Problem: at which biaxial strain in the (001) plane does the density of Hf3WO8 (Cmmm) reach 9.528 g/cm³, within 0.008 g/cm³? I answer this with PBE calculations in VASP. The settings available to me are -1.5, -1, -0.5 and 0 %, and nothing in between.

My first calculation is at 0 %, and the result is 9.418 g/cm³. −0.5 % is the next setting I try, because the value is too low and stretching a crystal usually lowers its density. It yields 9.472 g/cm³. I draw a straight line through the last two results. It meets the target near −1.02 %, so I run at −1 %, the closest setting, and get 9.524 g/cm³. This is within the tolerance, so the search ends here after three runs.